The aim is to find the biaxial strain in the (0001) plane at which HfS2 (CdI2 type) has a mean nearest-neighbour distance of 2.5596 Å, within 0.0010 Å. Each run is a PET-MAD-S 1.6+D3(BJ) calculation in UPET. The available settings are 0, +0.8, +1.6 and +2.4 %, and runs at any other setting are not possible.

Starting at 0 % gives 2.5408 Å. Because stretching a crystal usually moves its atoms apart, a value that is too low calls for a move toward +1.6 %. That run gives 2.5535 Å.

From the last two runs, a linear estimate gives roughly +2.37 %. The closest setting that can be used is +2.4 %. It yields 2.5600 Å. That meets the target of 2.5596 Å. Search complete.